Among 12 crystals of space group C2/c, one with a formation energy of -1.480 eV/atom within 0.100 eV/atom is sought. Candidates are calculated one after the other with SevenNet-0 using SevenNet 0.13.0.

Previous calculations have established the mean nearest-neighbour distance of each candidate. The table below presents these values.

| candidate | mean nearest-neighbour distance (Å) |
|---|---|
| ThTi2O6 | 1.971 |
| Al2Ge2O7 | 1.757 |
| CeSnO4 | 2.108 |
| Sc3InN4 | 2.251 |
| NaSbS2 | 2.594 |
| LuTaO4 | 1.969 |
| Hf4Ta2In5 | 2.926 |
| Li6Hf2O7 | 2.019 |
| Sc2InN3 | 2.264 |
| SiO2 | 1.620 |
| LiAuS2 | 2.403 |
| Fe4B3 | 1.976 |

The choice of candidates draws on earlier results for crystals of space group C2/c, which indicate that a larger mean nearest-neighbour distance mostly goes together with a higher formation energy. The search begins with SiO2, for which the calculation gives -2.843 eV/atom. The result is below the target, which points to a crystal with a larger mean nearest-neighbour distance. For Li6Hf2O7, with a mean nearest-neighbour distance of 2.019 Å, the value obtained is -2.671 eV/atom. This value is too low, so a crystal with a larger mean nearest-neighbour distance is considered next: LiAuS2, whose mean nearest-neighbour distance is 2.403 Å. It gives -0.432 eV/atom. A straight line through the last two results places the target at a mean nearest-neighbour distance of about 2.223 Å. Of the remaining candidates, Sc3InN4 comes nearest, with 2.251 Å, and it gives -1.425 eV/atom. With this result, the crystal sought has been found, the target of -1.480 eV/atom having been met after four runs.